The task is to find the strain along [11-20] under uniaxial stress at which Ga2In2Se3S (P3m1) has a band gap of 0.50 eV, within 0.01 eV, using PBE+D3(BJ) in the unnamed plane-wave code. Calculations are available only at the following settings: -3, -2, -1 and 0 %.

The first run, at -3 %, gives 0.63 eV. Because the first setting lay at the limit of the range and the value came out too high, only one side is left to search. The run at -2 % gives 0.56 eV. The last two runs, joined by a straight line, meet the target at about -1.1 %. The run at -1 %, the nearest available, gives 0.50 eV. With this value inside the tolerance, the search is complete after three runs.